The question is which of 10 crystals that contain indium has a Young's modulus of 339.1 GPa, within 9.0 GPa. The Young's modulus is calculated with PET-OMAD-S+D3(BJ) in UPET 0.3.1, one candidate at a time.

Input data: the volume per atom of each candidate, from earlier calculations.

| candidate | structure | volume per atom (Å³) |
|---|---|---|
| InAgW2O8 | P2 | 12.1 |
| Sc2AlInN4 | Cm | 10.6 |
| InN | zinc blende | 15.2 |
| AlIn2As3 | C222 | 25.5 |
| In6SbAs3P2 | P31m | 27.3 |
| ScInN2 | I4_1/amd | 11.6 |
| YSc2InN4 | Cmmm | 12.0 |
| Al2In4B2Sb3As5 | Pm | 24.0 |
| InCuW2O8 | P2 | 11.3 |
| AlIn3N4 | Pmm2 | 13.8 |

Among crystals that contain indium, a larger volume per atom mostly goes with a lower Young's modulus. Earlier results show this. The search uses it as a guide.

Run 1: AlIn2As3. Result: 69.8 GPa.

Too low. The next pick is Sc2AlInN4, whose volume per atom is smaller, at 10.6 Å³. It gives 333.1 GPa.

This crystal matches the target of 339.1 GPa. The search is complete after two runs.